Among 15 crystals of space group C2/m that contain tellurium, one with a mean nearest-neighbour distance of 3.157 Å is wanted. Results within 0.050 Å count as a match. The mean nearest-neighbour distance comes from PBEsol calculations in the unnamed plane-wave code, done for one candidate after another.

The mean atomic mass does not need to be calculated. The table lists it for every candidate.

| candidate | mean atomic mass (u) |
|---|---|
| Bi8Te3SeO8 | 113.1 |
| Nb2Te3 | 113.7 |
| Mg6TeSe5 | 55.7 |
| Cs2BiSbTe4 | 138.4 |
| Pb8Te4Se3S | 152.3 |
| Al8TeSe3O8 | 35.4 |
| Ca2Mg4TeS5 | 38.8 |
| Cu2Ag2TeO6 | 51.5 |
| Pb7Te2S5 | 133.3 |
| SnPb3Te4 | 156.3 |
| Ca2Mg4Te3S3 | 54.7 |
| In2BiSbTe4 | 133.8 |
| Mg6Te5Se | 71.9 |
| Cr3Te4 | 95.2 |
| GeSn2Te2Se2 | 103.3 |

The choice of candidate follows earlier results. For crystals of space group C2/m that contain tellurium, the mean atomic mass and the mean nearest-neighbour distance mostly rise together.

First, Bi8Te3SeO8 is calculated. The result is 2.529 Å. The value lies below the target. A crystal with a higher mean atomic mass is therefore next. This is SnPb3Te4, at 156.3 u. The result is 3.178 Å. The target of 3.157 Å is met within the tolerance. The search over crystals took two runs.